**Which of the crystals of two elements meets a target estimated Vickers hardness**

This search looks for an estimated Vickers hardness of 5.2 GPa, within 0.4 GPa, among 15 crystals of two elements, calculating one candidate at a time with PET-OMat-S in UPET 0.3.1.

From earlier calculations, the candidates have the following bulk moduli:

| candidate | bulk modulus (GPa) |
|---|---|
| SnC3 (P-4m2) | 199.6 |
| AlP (zinc blende) | 82.0 |
| Si5Sn2 (R3m) | 64.5 |
| SiSn (P-6m2) | 52.6 |
| BSb (wurtzite) | 99.3 |
| Si2Sn (I4_1/amd) | 62.9 |
| SiC (zinc blende) | 210.8 |
| Si13Ge (R3m) | 84.7 |
| Si5Ge3 (Amm2) | 73.8 |
| Si9C (Imm2) | 97.0 |
| SiGe (I2_12_12_1) | 71.8 |
| SnC (P6_3mc) | 119.6 |
| GaSb (zinc blende) | 45.6 |
| Ge3Sn (Cm) | 49.1 |
| Sn3N4 (P6_3/m) | 109.6 |

The choice draws on earlier results for crystals of two elements: there, a higher bulk modulus usually comes with a higher estimated Vickers hardness.

The first run, on Si5Sn2, yields 6.2 GPa. This is too high, so the next candidate has a lower bulk modulus: SiSn, at 52.6 GPa. It gives 5.2 GPa. This is the crystal the search was looking for.